Which of 11 bismuth-doped crystals has a change in volume per atom of 2.743 %, within 0.100 %? The change in volume per atom is calculated for one candidate at a time with PET-OMAD-S in UPET. The candidates and their distances to the site's neighbours, as found in earlier calculations, are these:

```
candidate,crystal structure,defect,mean distance to neighbours (Å)
V,bcc,"Bi-doped, cell of 32 atoms",2.725
WMo3Si4Ge4,P4mm,"Bi-doped, cell of 24 atoms",2.782
Li2Mg3As2Se,P4/mmm,"Bi-doped, cell of 32 atoms",2.791
InAgSe2,R-3m,"Bi-doped, cell of 52 atoms",2.943
Nb3Pb,Pm-3n,"Bi-doped, cell of 32 atoms",2.967
Si4Ge3C,P-43m,"Bi-doped, cell of 32 atoms",2.478
SnPbSeS,R3m,"Bi-doped, cell of 28 atoms",2.904
Si5Ge,P-3m1,"Bi-doped, cell of 36 atoms",2.638
Zr2Hf2CN3,P3m1,"Bi-doped, cell of 32 atoms",2.434
MoN,P6_3/mmc,"Bi-doped, cell of 32 atoms",2.385
CdSbS2Br,C2/m,"Bi-doped, cell of 30 atoms",2.824
```

Within bismuth-doped crystals, earlier results link a larger distance to the site's neighbours to a smaller change in volume per atom in most cases. This points the search to the next candidate.

First comes Bi-doped CdSbS2Br, whose change in volume per atom is 2.414 %. Since the value falls short of the target, Bi-doped WMo3Si4Ge4 follows, with a smaller distance to the site's neighbours of 2.782 Å. It yields 4.093 %. A straight line through the last two results puts the target at a distance to the site's neighbours of about 2.816 Å. Of the remaining candidates, Bi-doped Li2Mg3As2Se comes nearest, with 2.791 Å, and it gives 2.938 %. No crystal meeting the condition was found in three runs. Taken together with the guiding rule, the results narrow the wanted distance to the site's neighbours to the interval between 2.791 Å and 2.824 Å. The untried candidates all lie outside it, so the search ends. The closest value obtained was 2.938 %, for Bi-doped Li2Mg3As2Se.